This section searches for the biaxial strain in the (010) plane at which TeSe5 (C2) has a band gap of 0.15 eV, within 0.01 eV. The runs use PBE+D3(BJ) in VASP. At present, the runs are limited to -1.5, 0, +1.5 and +3 %.

Starting at -1.5 % gives a value of 0.40 eV.

A first run at the edge of the range gave a value that was too high. Because settings remain on one side only, +1.5 % is tried next. It gives 0.23 eV.

By a linear estimate from the last two runs, the target lies at about +2.9 %. Running at +3 %, the nearest available setting, gives 0.15 eV.

This is within the tolerance, so the search ends here.